# Finding a crystal with a chosen density among crystals that contain cadmium

The question is which of 10 crystals that contain cadmium has a density of 6.0 g/cm³, to within 0.1 g/cm³. To answer it, we calculate the density candidate by candidate, using PBE in VASP. The mean atomic mass is already known for every candidate. Here it is:

```
candidate         mean atomic mass (u)
Be2CdS2 (Cmmm)                      39
Cd2SnO3 (Cmmm)                      65
CdW2 (CdI2 type)                   160
MgCd3Te4 (P-43m)                   109
CdS (P4/mmm)                        72
BeCd3Te4 (Cmmm)                    107
CdP2C (P-4m2)                       47
Mg3CdSe4 (C2)                       63
Zn2CdO3 (P6/mmm)                    49
Be2Cd2O (Fmmm)                      52
```

We can use a trend seen in earlier results for crystals that contain cadmium. Those with a higher mean atomic mass mostly have a higher density, which tells us where to look.

Our first candidate, Be2CdS2, gives 3.4 g/cm³. The value is below the target. We move to a higher mean atomic mass and pick CdS, with 72 u, which gives 6.0 g/cm³. This crystal matches the target of 6.0 g/cm³, so we are done after two runs.